The 9 candidates are crystals that contain aluminium, and the aim is an effective electron mass of 0.449 mₑ within 0.020 mₑ. Calculations use PBEsol in CP2K 2026.2, one candidate per run. Structures were relaxed beforehand with LDA, not with the method used here. Known band gap of the candidates, from previous calculations:

| candidate | structure | band gap (eV) |
|---|---|---|
| Mg2Sc2AlGaO8 | Pm | 3.8 |
| Al2Cu2Se3S | C2 | 1.1 |
| Al4InBN6 | P3m1 | 1.5 |
| Sc2AlGaO6 | P-6m2 | 3.3 |
| AlGaO3 | C2/m | 3.3 |
| Al3Sb2As | Imm2 | 0.9 |
| Al4GaInN6 | P3m1 | 1.6 |
| AlInO3 | C2/m | 2.2 |
| AlGaInAs3 | Cm | 0.6 |

Earlier results for crystals that contain aluminium show that those with a larger band gap mostly have a larger effective electron mass. This was used to guide the choice.

First candidate: AlGaO3. Result: 0.323 mₑ.

To bring the result up, Mg2Sc2AlGaO8 is calculated next, with a larger band gap of 3.8 eV. It gives 0.447 mₑ.

With this, a crystal matching the target of 0.449 mₑ is identified. The search ends here.